The target is a change in volume per atom of 0.9 %, with a tolerance of 0.1 %. There are 11 point defects in crystals that contain tantalum to choose from. We calculate them one at a time, with PBE+D3(BJ) in VASP.

Before we start, let us look at what is known. Earlier calculations provide the distance to the site's neighbours of each candidate. The table lists them.

```
candidate    crystal structure                      defect  mean distance to neighbours (Å)
ZrHf2TaSe8                P2/m  La-doped, cell of 24 atoms                            2.863
TaWS4                    P-6m2                      25% Cl                            2.515
Ta2PdBr3N3                  Cm  Te-doped, cell of 27 atoms                            2.849
TaMoTeS3                  P3m1   N-doped, cell of 24 atoms                            2.038
TaMo3Te2S6               P-6m2  Bi-doped, cell of 36 atoms                            2.913
Ta2ZnS4                  P-3m1  Ni-doped, cell of 28 atoms                            2.421
TaMo3S8                   Pmm2  Br-doped, cell of 24 atoms                            2.606
Ta2WMoSe8                 Imm2                    6.25% Sb                            2.909
TaW2MoSe8                 Pmm2  Bi-doped, cell of 24 atoms                            2.899
Ta2W2Te3Se5               P3m1   P-doped, cell of 36 atoms                            2.459
TaSnSe2S2                 P3m1                    5.56% Cl                            2.763
```

We can use earlier results for point defects in crystals that contain tantalum. In these, a larger distance to the site's neighbours usually comes with a larger change in volume per atom. So the distance to the site's neighbours helps us choose.

The search starts at P-doped Ta2W2Te3Se5. There the change in volume per atom is -0.4 %.

The result is below what we want. We turn to TaSnSe2S2 with 5.56% Cl, which has a larger distance to the site's neighbours of 2.763 Å. Its calculation gives 1.0 %.

This is the crystal we were looking for. The search stops here.